Among 9 crystals of space group R3c that contain oxygen, one with a bulk modulus of 175.9 GPa is sought. The tolerance is 1.0 GPa. Candidates are calculated one after the other with rigid-ion Morse in LAMMPS. Each candidate already has a calculated volume per atom. The values are as follows.

| candidate | volume per atom (Å³) |
|---|---|
| NiSnO3 | 11.07 |
| MnSnO3 | 11.81 |
| MgSiO3 | 8.90 |
| CrFeO3 | 9.67 |
| CoSnO3 | 11.24 |
| ZrZnO3 | 11.54 |
| ZnSiO3 | 8.85 |
| MgTiO3 | 10.29 |
| ScAlO3 | 10.04 |

The candidates are crystals of space group R3c that contain oxygen. For such crystals of space group R3c that contain oxygen, earlier results link a larger volume per atom with a lower bulk modulus in most cases. The choice relies on this link. The opening candidate is NiSnO3, with a result of 187.1 GPa. Too high. The next pick is MnSnO3, whose volume per atom is larger, at 11.81 Å³. The result is 166.4 GPa. Drawn straight through the last two results, the line meets the target near 11.47 Å³ in volume per atom. ZrZnO3 comes nearest of the rest, at 11.54 Å³. The value is 180.2 GPa. The search ends without a match. The results so far and the search rule put the wanted volume per atom between 11.54 Å³ and 11.81 Å³. No untried candidate falls in that range. The closest result came from ZrZnO3, at 180.2 GPa. The search took three runs.